To locate the thickness of a film with (001) faces giving an electron affinity of 2.36 eV (within 0.02 eV) for ZrO2 (I4_1/amd), a series of PBE calculations was run in Quantum ESPRESSO 7.5. The grid of settings comprised 5.4, 8.1, 10.8 and 13.5 Å only.

The first run, at 8.1 Å, gave 2.69 eV. Since the value was above the target and one run gave no indication of direction, a second calculation was performed at 5.4 Å, yielding 2.35 eV. The result met the target of 2.36 eV within the tolerance, so no further runs were made.